A search over the biaxial strain in the (0001) plane for a target density in Ti2TeSe3 (P3m1)

Here I looked for the biaxial strain in the (0001) plane that gives Ti2TeSe3 (P3m1) a density of 5.66 g/cm³, allowing a deviation of 0.01 g/cm³. All runs used PBE+D3(BJ) in GPAW. Keep in mind that we can only run the calculations at -1, -0.5, 0, +0.5 and +1 %, so the answer has to be one of those settings.

The first run, at 0 %, gives 5.74 g/cm³.

The current result is too high, and stretching a crystal usually lowers its density. Putting those two together, the next setting to try was +1 %. It gave 5.67 g/cm³.

This result is within the tolerance, which ends the search.